For LiNiO2 (R-3m), the biaxial strain in the (0001) plane is varied until the calculated density equals 4.82 g/cm³ within 0.01 g/cm³. All runs use PBE in VASP 6.6.1. Only the following settings can be evaluated: -1.5, -0.75, 0, +0.75 and +1.5 %.

The search begins at 0 %, which gives 4.72 g/cm³. The value so far is too low. Since stretching a crystal usually lowers its density, the next run uses -1.5 %, which gives 4.82 g/cm³. The result is close enough to the target, and the search stops after two runs.